Our target is a band gap of 3.084 eV for AlGaO3 (Cm), within 0.004 eV, and the setting to vary is the strain along [001] under uniaxial stress. Each run is a PBEsol calculation in the unnamed code. Only certain settings are open to the calculations here, namely -0.8, 0, +0.8 and +1.6 %.

Starting at +1.6 %, we obtain 3.055 eV. The search began at an extreme setting, and the result came out too low. That leaves settings on one side only. Trying +0.8 % next gives 3.086 eV. That is within the tolerance, so the search stops here. Between the runs, an interpolation puts exactly 3.084 eV at about +0.852 %.